At which pressure does AlIn6Sb4P3 (R3m) have a density of 5.04 g/cm³? We accept a deviation of 0.01 g/cm³. The calculations use PET-OMat-S in UPET. Only the settings 0, 0.5, 1 and 1.5 GPa can be used for the runs.

The first run is at 0 GPa. It gives 4.93 g/cm³. The value so far is too low. Since pressure raises the density, we move to 1 GPa. It gives 5.04 g/cm³. This is within the tolerance, so the search ends.